Target transverse strain of LiNbO3 (R3c) by varying the strain along [11-20] under uniaxial stress

Question: which strain along [11-20] under uniaxial stress gives LiNbO3 (R3c) a transverse strain of 0.231 %, to within 0.040 %? Runs with UPET at the PET-MAD-S 1.6+D3(BJ) level settle it. Runs are available only at -2, -1, +1 and +2 %.

A first calculation at +2 % yields −0.423 %. The current value is too low. A crystal that is stretched in one direction usually shrinks across it, so +1 % is the next choice, and it gives −0.225 %. From a straight line through the last two runs, the estimate is −1.3 %. The run at −1 %, nearest to it, gives 0.222 %. The target, 0.231 %, is met within tolerance, and the search ends.

The full sequence of runs is given below.

| strain (%) | transverse strain (%) |
|---|---|
| 2 | −0.423 |
| 1 | −0.225 |
| −1 | 0.222 |